### Setting the biaxial strain in the (001) plane to get the target in-plane stress for BaTe (rock salt)

To see where the in-plane stress of BaTe (rock salt) comes to 0.836 GPa within 0.200 GPa, I varied the biaxial strain in the (001) plane and calculated each case with PBEsol in GPAW. Any run I do has to be at one of -2, -1, +1 and +2 %, as no other settings are possible.

The first calculation was at +2 %. It came out at 1.490 GPa. The value so far was too high. Since more stretching needs more tensile stress, I knew which side to go to, and the next run at -1 % gave -0.917 GPa. Following a straight line through the last two results, I expected the target near +1.2 %. So I tried +1 %, the nearest setting, and got 0.798 GPa. Close enough to the target, so I stopped here.